A search among films that contain zinc for a prescribed ionisation energy

Among 12 films that contain zinc, we seek one with an ionisation energy of 4.0 eV to within 0.1 eV, calculating the ionisation energy with PBEsol in the unnamed code for one candidate at a time.

Previously computed values of the band gap are collected for all candidates in the following table.

<table>
<tr><th>candidate</th><th>crystal structure</th><th>film</th><th>band gap (eV)</th></tr>
<tr><td>ZnMoO4(001)</td><td>P2/c</td><td>4.9 Å</td><td>3.24</td></tr>
<tr><td>MgZn3O4(11-20)</td><td>R3m</td><td>6.4 Å</td><td>1.67</td></tr>
<tr><td>Mg4ZnO5(100)</td><td>C2/m</td><td>12.9 Å</td><td>0.25</td></tr>
<tr><td>ZnGeO3(10-11)</td><td>R-3</td><td>4.1 Å</td><td>2.24</td></tr>
<tr><td>K2ZnCdBi2(11-20)</td><td>P-6m2</td><td>7.2 Å</td><td>0.23</td></tr>
<tr><td>Mg2ZnCd2S5(100)</td><td>Imm2</td><td>4.0 Å</td><td>2.55</td></tr>
<tr><td>ZnBeS2(11-20)</td><td>R3m</td><td>3.6 Å</td><td>3.74</td></tr>
<tr><td>Zn2CdHgS4(11-20)</td><td>P3m1</td><td>3.9 Å</td><td>2.39</td></tr>
<tr><td>SrZn2Sb2(11-20)</td><td>P-3m1</td><td>6.7 Å</td><td>0.44</td></tr>
<tr><td>Zn2BeTeSe2(11-20)</td><td>P3m1</td><td>9.9 Å</td><td>1.95</td></tr>
<tr><td>ZnGa2S4(101)</td><td>I-42m</td><td>4.6 Å</td><td>2.11</td></tr>
<tr><td>MgZn2N2(10-11)</td><td>P-3m1</td><td>7.7 Å</td><td>0.42</td></tr>
</table>

Previous results for films that contain zinc reveal a positive correlation: those with a larger band gap mostly exhibit a higher ionisation energy. This informs the order of evaluation.

The first candidate, ZnBeS2(11-20), gives an ionisation energy of 6.5 eV. With the value too high, a smaller band gap is sought, and MgZn3O4(11-20) (1.67 eV) is selected. It returns 5.8 eV. Since the result lies above the target, the next candidate should have a smaller band gap. The choice is K2ZnCdBi2(11-20) (0.23 eV), giving 3.8 eV. From a linear estimate through the last two points, the target should lie at a band gap of approximately 0.37 eV. We therefore calculate MgZn2N2(10-11) (0.42 eV), the nearest remaining candidate, obtaining 4.1 eV. This crystal thus satisfies the target, and the search ends after four runs in total.